For Ta2O5 (Pmm2), the biaxial strain in the (001) plane is sought at which the effective hole mass comes to 2.00 mₑ, within 0.01 mₑ. Each run is a calculation with PBE in VASP 6.6.1. The set of settings at which calculations were possible is limited to -3, -2, -1 and 0 %.

Calculated at 0 %, the value is 1.88 mₑ. A value that is too low at an extreme setting leaves only one direction open. Accordingly, −2 % was examined next, and it gave 1.97 mₑ. Drawing a straight line through the two most recent results suggests about −2.7 %. The run is therefore made at −3 %, the nearest available setting, and yields 2.00 mₑ. Since this agrees with the target of 2.00 mₑ to within the tolerance, the search concludes after three runs.